A wanted volume per atom for Mn3Fe2Ni5 (P4/mmm), reached by changing the biaxial strain in the (001) plane

The volume per atom of Mn3Fe2Ni5 (P4/mmm) should reach 11.65 Å³ within 0.01 Å³. The biaxial strain in the (001) plane is varied to find the point. Method: MEAM, program: LAMMPS 22 Jul 2025. The choice is limited to -0.75, 0, +0.75 and +1.5 %. Runs at other settings are not possible.

The first run is at 0 %. It gives 11.68 Å³. The value so far is too high. It is known that stretching a crystal usually gives it more volume. So the next setting is −0.75 %. It gives 11.65 Å³. The value is within the tolerance. The target was 11.65 Å³. Runs made: two runs.